For PdPt3Si2Ge2 (Pm), we need the strain along [100] under uniaxial stress at which its density comes to 11.989 g/cm³ within 0.006 g/cm³. We find it with PBEsol runs in VASP. Any run has to use one of -1.6, -0.8, 0, +0.8 and +1.6 %.

At +1.6 %, the first result is 11.918 g/cm³.

Next comes 0 %, chosen because stretching a crystal usually lowers its density and the value so far is too low. This run gives 11.976 g/cm³.

Not far enough yet. The next run, at -1.6 %, yields 12.034 g/cm³.

Next comes -0.8 %, between -1.6 % and 0 %, where the target lies. It gives 12.005 g/cm³.

Since 11.989 g/cm³ falls between the results for the neighbouring settings -0.8 % and 0 %, and neither is within the tolerance, the search stops here. The nearer result is that of 0 %, 11.976 g/cm³. A straight line between the two reaches the target at roughly -0.36 %.